Which of the crystals of space group Cm that contain phosphorus comes closest to the wanted formation energy

This search runs through 12 crystals of space group Cm that contain phosphorus to find a formation energy of -0.347 eV/atom, allowing 0.010 eV/atom. Calculations with PBE in Quantum ESPRESSO are done for one crystal at a time.

The mean atomic mass of each candidate is already known and is listed below.

| candidate | mean atomic mass (u) |
|---|---|
| Ga2In3As2P3 | 72.7 |
| AlGa4P4N | 44.4 |
| Al3Ga2As2P3 | 46.3 |
| Al2GaP3 | 36.1 |
| Ga4Sb2AsP | 78.5 |
| AlGa4P5 | 46.1 |
| AlGa5PN5 | 39.7 |
| Al4GaAsP4 | 37.6 |
| Al2In4P3N3 | 54.0 |
| Al5GaP6 | 32.5 |
| Ga8SbAsP6 | 58.8 |
| Al3GaAs3P | 50.8 |

For crystals of space group Cm that contain phosphorus, earlier results indicate that the formation energy is mostly higher where the mean atomic mass is higher. This serves as a guide.

For the first candidate, Al2GaP3, the calculated formation energy is -0.560 eV/atom.

A value below the target calls for a higher mean atomic mass. The choice is Ga8SbAsP6, whose mean atomic mass is 58.8 u, and its result is -0.351 eV/atom.

This crystal fulfils the condition. The search ends after two runs.